The target is a lattice parameter a of 4.15 Å for CO2 (rutile), with a tolerance of 0.01 Å. The setting to be varied is the pressure. All runs use SevenNet-l3i5+D3(BJ) in SevenNet. Calculations are available only at the following settings: 0, 0.5, 1, 1.5 and 2 GPa.

At 0 GPa, the starting point, the value is 4.27 Å. So far the result is too high. It is known that pressure usually shortens the lattice parameters. The search therefore moves to 0.5 GPa. The value there is 4.16 Å. The result is close enough to 4.15 Å. The search is complete after two runs.